### The volume per atom of ScAl2GaN4 (Pm) as a function of biaxial strain in the (010) plane

We searched for the biaxial strain in the (010) plane that brings the volume per atom of ScAl2GaN4 (Pm) to 12.369 Å³ within 0.040 Å³, calculating each setting with r2SCAN in the unnamed plane-wave code. The available runs are restricted to 0, +1.5, +3 and +4.5 %, and intermediate settings were not computed.

The first run, at 0 %, gives 11.603 Å³. Given that stretching a crystal usually gives it more volume, a value that is too low points toward +3 %, and the run there gave 12.089 Å³. A linear estimate from the last two runs points to about +4.7 %. We used +4.5 %, as near to this as possible, and found 12.359 Å³. This is within the tolerance, which ends the search after three runs.